Finding the share of Li replaced by Na that gives LiNbO3 (C2/c) a chosen formation energy

We want to know at which share of Li replaced by Na the formation energy of LiNbO3 (C2/c) reaches -2.733 eV/atom, within 0.004 eV/atom. We answer this with r2SCAN calculations in the unnamed plane-wave code. Runs are available at 0, 25, 50, 75 and 100 % and at no other settings.

We begin at 100 % and obtain -2.678 eV/atom.
With the first run at a limit of the range and its value too high, the remaining choices all lie on one side. The run at 50 % yields -2.722 eV/atom.
The last step went the right way but not far enough, so the next run is at 0 %, further on. It gives -2.744 eV/atom.
From the last two results, a linear estimate places the target at roughly 25 %. The run at 25 %, the nearest available setting, yields -2.741 eV/atom.
Since 25 % and 50 % are neighbours among the available settings and the target of -2.733 eV/atom lies between their results, there is nothing further to try. Neither result is within the tolerance. The nearer one belongs to 25 %, at -2.741 eV/atom. Interpolating linearly between them, the target would be met at roughly 36 %.